**Picking one of the crystals that contain arsenic by its density of states near the Fermi level**

Among 8 crystals that contain arsenic, I looked for one with a density of states near the Fermi level of 0.46 states/eV per atom to within 0.02 states/eV per atom. The calculations were done with PBEsol in Elk 10.4.9, one candidate at a time. These values were computed on structures that had already been relaxed with PBE. Below, each candidate is listed with its mean atomic mass, which was known beforehand.

```
candidate	mean atomic mass (u)
InBAs2 (P3m1)	68.9
InAs (rock salt)	94.9
ScAs (rock salt)	59.9
HfAs (rock salt)	126.7
KCu4As2 (R-3m)	63.3
AlAs (rock salt)	51.0
SnAs (rock salt)	96.8
GaAs (rock salt)	72.3
```

For crystals that contain arsenic, earlier results suggest that the mean atomic mass and the density of states near the Fermi level mostly rise together: a higher mean atomic mass tends to mean a higher density of states near the Fermi level. I chose the candidates with this in mind.

First came AlAs. Its density of states near the Fermi level came out at 0.42 states/eV per atom.

The value is too low, so the next choice was ScAs, whose mean atomic mass is higher at 59.9 u. It came out at 0.14 states/eV per atom.

The result for ScAs did not follow the rule of thumb and moved away from the target. The mean atomic mass is clearly not the only thing that matters, so I kept going. Since the result is below the target, I moved to a higher mean atomic mass and took SnAs (96.8 u), which gave 0.33 states/eV per atom.

From the two latest results, a straight line suggests a mean atomic mass of roughly 122.0 u. Among the remaining candidates, HfAs is closest with 126.7 u. Its result was 0.47 states/eV per atom.

That matches the target of 0.46 states/eV per atom within the tolerance, so this is the crystal I was looking for. It took four runs to find it.